### Search among cadmium-doped crystals for a given substitution energy

Task: among 13 cadmium-doped crystals, find one with a substitution energy of 0.994 eV ± 0.090 eV. Candidates are calculated one by one with PBEsol in the unnamed plane-wave code.

The table below lists the distance to the site's neighbours for each candidate, as obtained in earlier calculations.

```
candidate,crystal structure,defect,mean distance to neighbours (Å)
ZnCu7,P2/m,"Cd-doped, cell of 32 atoms",2.6328
Sc2GaN3,Cmc2_1,"Cd-doped, cell of 36 atoms",2.2946
Ti2InN,P6_3/mmc,"Cd-doped, cell of 32 atoms",3.0092
TiAu,P4/nmm,"Cd-doped, cell of 32 atoms",2.9824
Mg3Sc2Ru,P4/mmm,"Cd-doped, cell of 54 atoms",3.1235
PtSi,Pnma,"Cd-doped, cell of 32 atoms",2.7378
LiHg3,P6_3/mmc,"Cd-doped, +1.2% biaxial strain in the (0001) plane, cell of 24 atoms",3.1131
ZnGeO3,R3c,"Cd-doped, cell of 40 atoms",2.1045
AlPd,P2_13,"Cd-doped, cell of 32 atoms",2.7077
In2Si2O7,Fd-3m,"Cd-doped, cell of 44 atoms",2.1123
In2Bi2Sb2Te9,–,"Cd-doped, sheet, cell of 30 atoms",3.0369
Al3Ni,Cmmm,"Cd-doped, cell of 32 atoms",2.7678
Zn3Hg2Se5,R3m,"Cd-doped, cell of 30 atoms",2.6310
```

The selection was guided by earlier results for cadmium-doped crystals, according to which those with a larger distance to the site's neighbours mostly have a lower substitution energy. The first candidate is Cd-doped Mg3Sc2Ru. Its substitution energy comes out as -0.275 eV. Since the result is too low, Cd-doped Al3Ni follows, its distance to the site's neighbours being smaller at 2.7678 Å. It gives 0.933 eV. The crystal sought is therefore this one. No further candidates were examined.